## AlP (zinc blende): adjusting strain along [110] under uniaxial stress to reach a chosen mean nearest-neighbour distance

At which strain along [110] under uniaxial stress does the mean nearest-neighbour distance of AlP (zinc blende) come to 2.3730 Å, within 0.0001 Å? We answer this with r2SCAN runs in the unnamed code. We can run the calculations only at -1.6, -0.8, 0, +0.8 and +1.6 %.

We begin with 0 %, which yields 2.3723 Å. The current value is too low. Because stretching a crystal usually moves its atoms apart, the search continues with +0.8 % and gets 2.3727 Å.

The linear estimate from the last two runs points to +1.40 %. We run at +1.6 %, the closest setting we have, and get 2.3730 Å. The value is close enough to 2.3730 Å, so the search closes after three runs.

Here are the runs from this entry, in the order they ran.

```
strain (%)  mean nearest-neighbour distance (Å)
0                                        2.3723
0.8                                      2.3727
1.6                                      2.3730
```